The pressure is varied for Al6CuRu2 (C2/m). The aim is a density of 5.71 g/cm³, with a tolerance of 0.02 g/cm³. GPAW 26.7.0 computes each run with PBEsol. The search is limited to the settings 0, 2.5, 5 and 10 GPa.

At 2.5 GPa, the first run yields 5.79 g/cm³.

The value so far is too high. We know that pressure raises the density. The next setting is therefore 0 GPa. It gives 5.70 g/cm³.

The target of 5.71 g/cm³ is met within the tolerance. The search stops here.

An interpolation between the runs puts exactly 5.71 g/cm³ at about 0.28 GPa.